**Screening crystals that contain aluminium for a target shear modulus**

Calculations with PBEsol in the unnamed code are carried out on 11 crystals that contain aluminium, one at a time, to find one with a shear modulus of 57.43 GPa, within 3.00 GPa. The following table gives the formation energy of each candidate, taken from previous calculations.

| candidate | structure | formation energy (eV/atom) |
|---|---|---|
| Al3AsP2 | Imm2 | -0.5283 |
| NbAlNiRu | P4mm | -0.4117 |
| AlGaP2Se8 | C2 | -0.2620 |
| AlMo3 | P4/mmm | 0.0207 |
| BaTaAlPbO6 | F-43m | -2.6992 |
| Al2Ga3InSb6 | Cm | -0.1064 |
| Zr3AlN | Cmcm | -1.0721 |
| TiAlCuIr | F-43m | -0.6499 |
| TiNbAl2 | I4/mmm | -0.3878 |
| TaAlRu2 | Heusler | -0.7169 |
| AlGaS5 | I-4 | -0.5319 |

Previous calculations on crystals that contain aluminium show a tendency for the shear modulus to be lower when the formation energy is higher. This tendency informs the choice of the next candidate.

Starting with AlGaS5, the result obtained is 28.03 GPa. This is too low, so a crystal with a lower formation energy is chosen next: Zr3AlN, with a formation energy of -1.0721 eV/atom. It gives 93.22 GPa. The straight line through the two latest results reaches the target at a formation energy near -0.7755 eV/atom. TaAlRu2, whose formation energy of -0.7169 eV/atom is the closest among those left, gives 141.58 GPa. The outcome for TaAlRu2 runs against the rule of thumb, as it moves away from the target. The formation energy is therefore not a complete guide, and further candidates are considered. Since the result exceeds the target, the next candidate should have a higher formation energy. TiAlCuIr, at -0.6499 eV/atom, is selected and yields 57.33 GPa. With this result the search is complete after four runs. The crystal matches 57.43 GPa within the tolerance.